I want to know at which share of O replaced by S the density of CsAlO2 (Fd-3m) reaches 3.160 g/cm³, within 0.090 g/cm³. I answer this with PBE calculations in ABINIT. The available runs cover 0, 25, 50, 75 and 100 % and nothing in between.

Starting at 50 %, I obtain 3.508 g/cm³.

The value is too high. With a single run I cannot tell the direction, so I make a second run at 75 %, which gives 3.126 g/cm³.

This result meets the target within the tolerance, and two runs were enough.